### Locating the strain along [001] under uniaxial stress at which TaNbO5 (Pm) reaches the wanted transverse strain

We look for the strain along [001] under uniaxial stress that gives TaNbO5 (Pm) a transverse strain of -0.6 %, to within 0.1 %, using PBE in VASP 6.6.1. We can run the calculations only at -3, -1.5, +1.5 and +3 %.

The run at -3 % gives 1.1 %.

So far the value is too high, and a crystal that is stretched in one direction usually shrinks across it. This points to +1.5 % as the next setting. It gives -0.6 %.

This is within the tolerance, so the search stops here.